At which strain along [110] under uniaxial stress does the density of GaP (zinc blende) come to 4.127 g/cm³, within 0.004 g/cm³? This is answered with calculations using PET-OMAD-S in UPET. The choice is limited to 0, +1.5, +3 and +4.5 %, because runs were possible only at these settings.

The first run, at 0 %, gives 4.159 g/cm³. Up to this point the value was too high. It is known that stretching a crystal usually lowers its density, so the search moved to +3 % and obtained 4.100 g/cm³. A straight line through the last two runs reaches the target at about +1.6 %. The nearest available setting is +1.5 %, which gives 4.128 g/cm³. This meets the target within the tolerance, which ended the search.